Exercise: at which strain along [001] under uniaxial stress does the volume per atom of SrFeCO2 (P4/mmm) reach 12.53 Å³, within 0.01 Å³? We answer this with calculations using RPBE in VASP. Calculations are available only at -0.75, 0, +0.75 and +1.5 %.

The first run is at 0 %. It gives 12.42 Å³. The value so far is too low. We know that stretching a crystal usually gives it more volume. So the next setting is +1.5 %, on the side this points to. It gives 12.53 Å³. This meets the target of 12.53 Å³ within the tolerance. The search took two runs.